## Screening crystals of space group I4/mmm by formation energy

The task: find one of 10 crystals of space group I4/mmm whose formation energy is −1.500 eV/atom, within 0.100 eV/atom. We calculate candidates one by one with PBEsol in VASP. Earlier calculations give the mean nearest-neighbour distance of each candidate. The table lists them.

```
candidate	mean nearest-neighbour distance (Å)
NbAl2Ni	2.6464
Hf2Au	2.9350
Li3Ag	2.8094
ZrCo2Si2	2.3502
TiPd3	2.7389
In2TeS2	2.8040
Rb3TiF6	2.1850
Zr3Hf2S10	2.6665
Hf2N2O	2.0122
Ce2HfO6	2.2631
```

We draw on earlier results for crystals of space group I4/mmm. In these, a larger mean nearest-neighbour distance mostly means a higher formation energy. That steers the choice. We start with NbAl2Ni. The result is −0.165 eV/atom. This is too high. So we pick a crystal with a smaller mean nearest-neighbour distance: Ce2HfO6, with 2.2631 Å. It gives −3.527 eV/atom. We need a higher value, so we move to a larger mean nearest-neighbour distance. ZrCo2Si2 has 2.3502 Å and gives −0.893 eV/atom. The search ends here without a match. The results so far and the search rule place the wanted mean nearest-neighbour distance between 2.2631 Å and 2.3502 Å. No untried candidate falls in that range. The closest result is that of ZrCo2Si2, with −0.893 eV/atom.